An electron affinity of 5.40 eV, within 0.09 eV, is the target for a search among 14 single layers. The calculations use HSE03 in VASP 6.6.1, one candidate after another. The crystal structures were relaxed with PBEsol beforehand.

The following table lists the band gap for every candidate, taken from earlier calculations.

\begin{tabular}{lr}
\hline
candidate & band gap (eV) \\
\hline
Sc2Te2Se & 1.123 \\
Ga3P2N & 2.061 \\
In2Se3 & 0.934 \\
MgNiBr3Cl & 3.201 \\
Sn3Se3S2O & 1.785 \\
WTe2 & 1.564 \\
PbO & 3.306 \\
HfSeS & 1.250 \\
TiCdCl6 & 3.163 \\
Zr2Hf4Se7S5 & 1.199 \\
PbSb2Te4 & 1.026 \\
Hf2Se3S & 1.039 \\
GeSnSe4 & 0.720 \\
BaBi2Te4 & 1.535 \\
\hline
\end{tabular}

The search is guided by a trend seen in earlier results for single layers: where the band gap is larger, the electron affinity is mostly smaller.

1. The calculation for Sc2Te2Se comes first and yields 4.44 eV.
2. The result is too low. A crystal with a smaller band gap follows, GeSnSe4 at 0.720 eV, and gives 5.41 eV.

The result lies within the tolerance, so this crystal is the one sought. The search took two runs.